Which of 11 crystals that contain germanium has a band gap of 0.613 eV, within 0.100 eV? The band gap is calculated for one candidate at a time, with r2SCAN in VASP 6.6.1.

We start from known values of the mean nearest-neighbour distance. Earlier calculations give them for all candidates, as listed below.

```
candidate,structure,mean nearest-neighbour distance (Å)
GeSnP2,I-42d,2.4555
MnCrCo2Ge2,P-3m1,2.4509
GeSn3Se4,Imma,2.6891
SiGe3,R-3m,2.4133
HfGe3O8,C2/m,1.9081
GeSnO3,Amm2,1.9588
HfSi4GeN8,Pm,1.7594
Si14GeC,P-4m2,2.2174
GeSn,Pmma,2.5987
TiGe,zinc blende,2.5216
K2GeSnSb2,P3m1,3.0637
```

Among crystals that contain germanium, a larger mean nearest-neighbour distance mostly goes with a smaller band gap. This follows from earlier results and guides the search.

The first candidate is K2GeSnSb2. Its band gap comes out at 0.299 eV.

The value falls short of the target. GeSn3Se4, whose mean nearest-neighbour distance is smaller at 2.6891 Å, is calculated next. It gives 0.566 eV.

This is the crystal we were looking for. No more candidates are needed.